For LaAsO4 (I4_1/amd), the goal is a minimum direct gap of 3.71 eV within 0.03 eV, and PBE+D3(BJ) calculations in SIESTA 5.4.2 are used to find the pressure that achieves it. Runs were possible at 0, 4, 8, 12 and 16 GPa and at no other settings, which limits the question to these points.

At 0 GPa, the initial run gives 3.55 eV. With the first run at a limit of the range and its value too low, the search could move in one direction only. It turned next to 8 GPa, and the result was 3.90 eV. From the last two runs, a linear estimate puts the target at roughly 3.7 GPa. At 4 GPa, the closest setting available, the result is 3.73 eV. At 4 GPa, the value of 3.73 eV satisfies the target of 3.71 eV, which completes the search in three runs.